We search among 9 crystals of space group I4_1md for one with an elastic constant C33 of 190.6 GPa. A difference of 20.0 GPa is allowed. Each candidate is calculated in turn with r2SCAN in the unnamed code.

The table shows the mean nearest-neighbour distance for each candidate. These values come from earlier calculations.

```
candidate  mean nearest-neighbour distance (Å)
WMoC                                     2.075
TiMoC                                    2.039
LaIrGe                                   2.668
TaN                                      2.215
NbN                                      2.219
LaAlGe                                   2.740
NbAs                                     2.624
HfGeO4                                   1.909
TiWN                                     2.092
```

We choose the next candidate with a rule from earlier results. For crystals of space group I4_1md, the elastic constant C33 is mostly lower when the mean nearest-neighbour distance is larger.

The search begins with HfGeO4, which gives 503.4 GPa.

The value is above the target. Next comes NbN, whose mean nearest-neighbour distance is larger at 2.219 Å. The result is 645.3 GPa.

Against the rule of thumb, NbN takes us away from the target. The mean nearest-neighbour distance is not the only factor. The search continues. Since the value is too high, a candidate with a larger mean nearest-neighbour distance is chosen next. This is LaIrGe, whose mean nearest-neighbour distance is 2.668 Å, and its result is 198.9 GPa.

With this crystal the search is complete.